Screening crystals that contain cobalt for a given transverse speed of sound

We search 10 crystals that contain cobalt for a transverse speed of sound of 2.30 km/s, within 0.03 km/s, calculating one candidate at a time with SevenNet-l3i5 in SevenNet 0.13.0. Earlier calculations give the volume per atom of each candidate:

| candidate | structure | volume per atom (Å³) |
|---|---|---|
| Fe6Co5Pd | Pmmm | 11.784 |
| FeCo2Ni | P-6m2 | 10.672 |
| ZnAlFe2Co4 | P4/nmm | 11.764 |
| Fe2Co3Pt3 | P4mm | 12.758 |
| CoNiCuPd | Pmm2 | 12.238 |
| Co2Cu3 | R-3m | 11.511 |
| MnFeCo3Ni3 | P-4m2 | 11.007 |
| Co3Ni3Pt2 | P4mm | 12.086 |
| CoCu | P-3m1 | 11.461 |
| Al4CoNiAg2 | I4mm | 13.918 |

Within crystals that contain cobalt, earlier results link a larger volume per atom to a lower transverse speed of sound in most cases. This points the search to the next candidate. We begin with CoNiCuPd. Its transverse speed of sound comes out as 2.47 km/s. The last value is too high. A larger volume per atom points to Fe2Co3Pt3, at 12.758 Å³, which gives 2.33 km/s. Its value matches the target of 2.30 km/s within the tolerance, so this is the crystal the search looked for.